I looked for the biaxial strain in the (0001) plane that brings the in-plane stress of InGaZnO4 (R3m) to 3.01 GPa, within 0.60 GPa, using SevenNet-l3i5 in SevenNet and trying one setting after another. Runs are possible only at -2.4, -1.2, +1.2 and +2.4 %, so that is the set of settings to choose from.

To begin with I tried -2.4 %, which gave -6.76 GPa. The value so far was too low, and since more stretching needs more tensile stress, the next setting had to lie on the side that corrects this. I chose +1.2 %, which gave 2.71 GPa. Since this lies within the tolerance, the search was complete after two runs.